Which of 12 films that contain tungsten has a density of states near the Fermi level of 0.75 states/eV per atom, within 0.03 states/eV per atom? The density of states near the Fermi level was calculated for one candidate at a time with PBEsol in the unnamed plane-wave code. The following table lists the mean nearest-neighbour distance of each candidate, taken from earlier calculations.

| candidate | crystal structure | film | mean nearest-neighbour distance (Å) |
|---|---|---|---|
| Nb2W(001) | I4/mmm | 14.6 Å | 2.743 |
| VWO4(100) | Cmmm | 6.6 Å | 1.854 |
| W3Si4Ge2(100) | C2/m | 11.9 Å | 2.506 |
| WMo4C5(010) | Amm2 | 14.5 Å | 2.141 |
| WSiC2(11-20) | R3m | 4.6 Å | 1.867 |
| TaWMoP3(11-20) | P3m1 | 8.1 Å | 2.414 |
| WMoSi3Ge(010) | Amm2 | 6.8 Å | 2.542 |
| W2SiGe(11-20) | P-6m2 | 6.3 Å | 2.503 |
| WGe2(101) | I4/mmm | 6.1 Å | 2.632 |
| Mn2Ni5W3(110) | – | 9 Å, Mn at the surface | 2.521 |
| WMo5(100) | P2/m | 5.4 Å | 2.512 |
| WMo2(001) | Fmmm | 13.3 Å | 2.664 |

For films that contain tungsten, earlier results indicate that the density of states near the Fermi level is mostly higher where the mean nearest-neighbour distance is larger. The choice of candidates follows this tendency.

Starting with VWO4(100), the result is 0.35 states/eV per atom. To raise the result, a candidate with a larger mean nearest-neighbour distance is needed. WMo4C5(010), at 2.141 Å, gives 0.36 states/eV per atom. The next candidate is Mn2Ni5W3(110), selected for its larger mean nearest-neighbour distance of 2.521 Å, since the previous value was too low. Its result is 0.97 states/eV per atom. Linear estimate from the last two points: target at a mean nearest-neighbour distance of about 2.384 Å. Closest remaining candidate: TaWMoP3(11-20), at 2.414 Å. Result: 0.75 states/eV per atom. This crystal meets the target within the tolerance and is the one sought.